A mean nearest-neighbour distance of 2.327 Å, within 0.002 Å, is targeted for GaP (wurtzite) by varying the thickness of a film with (10-10) faces. All runs were made in VASP with PBEsol. Apart from 6.6, 10, 13.3 and 16.6 Å, no settings are accessible to the runs.

The first run, at 13.3 Å, gives 2.321 Å.

Because the value lies below the target and the direction is unknown after one run, a run at 16.6 Å followed. It gives 2.327 Å.

That lies within the tolerance, and no further runs were needed.